### Bi2Sb4Te7Se2 (Cm): reaching a set density by adjusting biaxial strain in the (100) plane

For Bi2Sb4Te7Se2 (Cm), I want to know at which biaxial strain in the (100) plane the density equals 6.418 g/cm³ to within 0.030 g/cm³. I run UPET 0.3.1 with PET-MAD-S 1.6+D3(BJ) at a series of settings to find out. I can only run calculations at the following settings: -3, -1.5, 0, +1.5 and +3 %.

My first calculation was at 0 %. The result is 6.726 g/cm³.

The value so far was too high. Since stretching a crystal usually lowers its density, I moved to +3 %, on the side this points to, and obtained 6.422 g/cm³. Since this is within the tolerance, no further runs were needed.